At what thickness of a film with (100) faces does the surface energy of W3Si4Ge2 (C2/m) reach 1.964 J/m², within 0.006 J/m²? Calculations with PBE in Quantum ESPRESSO answer this question. The settings open to calculation are 4, 8, 12 and 16 Å.

The first run, at 12 Å, gives 2.076 J/m².

The value exceeds the target. To learn the direction, we try 4 Å, which gives 1.967 J/m².

This meets the target of 1.964 J/m² within the tolerance. The search stops after two runs.